This page follows a search among 12 crystals of space group P4/mmm that contain fluorine for a band gap of 1.30 eV, within 0.20 eV. Each candidate gets its own PBE calculation in GPAW. A relaxation with PBEsol provides the crystal structures for these calculations. We start from the mean atomic mass, already known for all candidates:

```
candidate  mean atomic mass (u)
TaO2F                     57.99
Al2InF9                   28.31
SrCdF4                    46.00
NbSF2                     40.74
ScAgF4                    38.14
InHF2                     38.46
Na2ClF                    25.11
Cu2ClF                    45.38
Ag2ClF                    67.55
NbTeF2                    64.63
SnPbF4                    66.98
Li2ClF                    17.08
```

We choose candidates using a trend from earlier results for crystals of space group P4/mmm that contain fluorine: where the mean atomic mass is higher, the band gap is mostly smaller. For Al2InF9, the first candidate, we get 4.60 eV. Too high, so we pick TaO2F, with a higher mean atomic mass of 57.99 u, and get 1.34 eV. That makes this crystal the one we want, and we stop here.